**Finding the biaxial strain in the (10-10) plane that gives CoRh (WC type) the right strain normal to the plane**

At what biaxial strain in the (10-10) plane does CoRh (WC type) arrive at a strain normal to the plane of -0.96 %, give or take 0.20 %? The search below answers this with PBEsol calculations in the unnamed plane-wave code. Runs are available at -2.4, -1.2, +1.2 and +2.4 % and at no other settings.

The first run, at -2.4 %, gives 1.81 %.
So far the result is too high. Physics offers a guide here: a crystal that is stretched in a plane usually gets thinner across it. Following that hint, the next run uses +1.2 % and yields -0.82 %.
That is within the tolerance, so the search ends there, after two runs.